Selecting one of the crystals of space group P3m1 by its band gap

We want a crystal among 9 crystals of space group P3m1 whose band gap is 0.393 eV to within 0.050 eV. Each candidate is calculated separately with PBE+SOC in VASP. Known values of mean atomic mass for all candidates:

| candidate | mean atomic mass (u) |
|---|---|
| Ga2InN3 | 49.4 |
| MgCdTeS | 74.1 |
| AlGa2N3 | 34.7 |
| WMoSiGe | 95.1 |
| AlBPN | 20.7 |
| SiGe4Sn3 | 84.3 |
| InBPN | 42.7 |
| WMoSiC | 80.0 |
| GaBPN | 31.4 |

Among crystals of space group P3m1, a higher mean atomic mass has mostly gone with a smaller band gap in earlier results, and the search uses this.

For AlBPN, the first candidate, the calculated band gap is 1.286 eV. This is too high, so the next candidate has a higher mean atomic mass: Ga2InN3, at 49.4 u. It gives 0.328 eV. The last two results, joined by a straight line, point to a mean atomic mass of roughly 47.5 u. Among those left, InBPN is closest at 42.7 u, and its result is 0.000 eV. Contrary to what its mean atomic mass suggests, the value for InBPN moved away from the target. Factors other than the mean atomic mass matter, and the search goes on. Since the value falls short of the target, we pick GaBPN, with a lower mean atomic mass of 31.4 u. Its result is 0.411 eV. This is the crystal the search was looking for. It took four runs.